To pin down the biaxial strain in the (0001) plane at which TiAs (NiAs type) had a density of 5.93 g/cm³, within 0.01 g/cm³, a series of MS2 runs was made in VASP 6.6.1. Only a fixed set of settings was available for the simulations: -0.8, 0, +0.8 and +1.6 %.

A first calculation at 0 % yielded 5.88 g/cm³. The value so far was too low. Since stretching a crystal usually lowers its density, the next run used -0.8 %, which gave 5.93 g/cm³. That was close enough to 5.93 g/cm³, and the search ended after two runs.